This section finds the biaxial strain in the (001) plane that gives NbWO5 (Amm2) a density of states near the Fermi level of 0.44 states/eV per atom, within 0.01 states/eV per atom. All runs used PBE as implemented in CP2K 2026.2. Only -2.4, -1.2, 0, +1.2 and +2.4 % are available as settings for the runs.

The first run, at −2.4 %, gives 0.40 states/eV per atom.
An extreme setting was tried first. It gave a value that was too low, which left settings on one side only. The second run, with −1.2 %, gave 0.44 states/eV per atom.
The search stops here, since the result matches 0.44 states/eV per atom within the tolerance.